I had 11 crystals of space group P-4m2 and wanted one with an effective hole mass of 0.342 mₑ, give or take 0.050 mₑ. Using mBJ in VASP, I calculated the effective hole mass for one candidate after another. All structures were first relaxed with PBEsol, and the calculations start from those.

For each candidate, the band gap is known from earlier calculations. Here are the values.

| candidate | band gap (eV) |
|---|---|
| GaBP2 | 1.2 |
| InBN2 | 1.7 |
| Zr2HfSiO8 | 3.2 |
| GaAlP2 | 2.4 |
| MgZnCd2O4 | 2.1 |
| MgCdO2 | 2.8 |
| YTaO4 | 3.9 |
| ScInN2 | 2.4 |
| MgZnTe2 | 2.7 |
| MgZnSe2 | 3.3 |
| InAlSb2 | 1.2 |

In earlier results for crystals of space group P-4m2, a larger band gap is mostly paired with a larger effective hole mass. I used that pattern to decide which candidate to try. The search opens with InBN2, whose effective hole mass turns out to be 0.492 mₑ. The value is too high, so the next candidate has a smaller band gap: GaBP2, at 1.2 eV, giving 0.305 mₑ. This is the crystal I was looking for, and the search ends after two runs.